Among 9 crystals that contain carbon, a crystal with a volume per atom of 13.745 Å³, within 0.200 Å³, was sought. The volume per atom was calculated for one candidate at a time with SCAN+rVV10 in VASP 6.6.1. For all candidates, the mean atomic mass is already known and is given in the following table.

| candidate | structure | mean atomic mass (u) |
|---|---|---|
| SmB5C | P4mm | 31 |
| Si3Ge3PbC | P3m1 | 65 |
| HgCN2 | R-3m | 60 |
| Y2CN2O2 | P-3m1 | 36 |
| SiC | P6_3mc | 20 |
| V4C3 | Cmmm | 34 |
| MoC | P6_3/mmc | 54 |
| Zr3NbC4 | Cmmm | 52 |
| ZnCN2 | R-3m | 26 |

Within crystals that contain carbon, earlier results link a higher mean atomic mass to a larger volume per atom in most cases. The candidates were chosen on this basis. First, SiC was calculated. The result is 10.284 Å³. The result is too low. The next candidate, Y2CN2O2, has a higher mean atomic mass (36 u) and gives 13.777 Å³. This crystal meets the criterion, and the search stops here.